**Determination of the pressure that sets the lattice parameter a of FeNiBP (Pm)**

Calculations with LDA in SIESTA determine which pressure brings the lattice parameter a of FeNiBP (Pm) to 4.048 Å, within 0.001 Å. For this search, runs are limited to 0, 2, 4, 6 and 8 GPa.

The first run, at 0 GPa, gives 4.068 Å. So far the result is too high. It is known that pressure usually shortens the lattice parameters. The next setting is therefore 2 GPa, and it yields 4.061 Å. A straight line through the last two runs reaches the target at about 5.7 GPa. The nearest available setting is 6 GPa, which gives 4.048 Å. This is within the tolerance of the target, and the search stops after three runs.